**The formation energy of crystals that contain zinc compared with a target value**

A crystal with a formation energy of -0.293 eV/atom, to within 0.060 eV/atom, is to be found among 8 crystals that contain zinc. Each candidate is calculated in turn with PBE in Quantum ESPRESSO 7.5. Below, the mean atomic mass, already known for every candidate, is listed.

| candidate | structure | mean atomic mass (u) |
|---|---|---|
| MgZnO2 | C2/c | 30.42 |
| Ba3ZnP2Se | P4/mmm | 88.33 |
| LaZnSbO | P4/nmm | 85.51 |
| Zn6TeSe2S3 | P3m1 | 64.50 |
| MgZn3Te4 | P3m1 | 91.36 |
| MgZn3Cd2O6 | P3m1 | 45.10 |
| MgZn4O5 | I-4m2 | 36.58 |
| Zn7Te6Se | R-3m | 93.02 |

In the earlier results for crystals that contain zinc, the formation energy was mostly higher for crystals whose mean atomic mass is higher. This trend guided the order in which candidates were examined.

First, Ba3ZnP2Se is calculated, giving a formation energy of -1.232 eV/atom. A crystal with a higher mean atomic mass is required, as the last value is too low. Zn7Te6Se, whose mean atomic mass is 93.02 u, yields -0.194 eV/atom. A straight line through the last two results puts the target at a mean atomic mass of about 92.57 u. Of the remaining candidates, MgZn3Te4 comes closest with 91.36 u, and it gives -0.546 eV/atom. For the mean atomic mass, the data obtained so far and the rule guiding the search place the wanted crystal between 91.36 u and 93.02 u. No untried candidate is found in this range, and the search is therefore closed without a match. Across three runs, the result nearest to -0.293 eV/atom was recorded for Zn7Te6Se, at -0.194 eV/atom.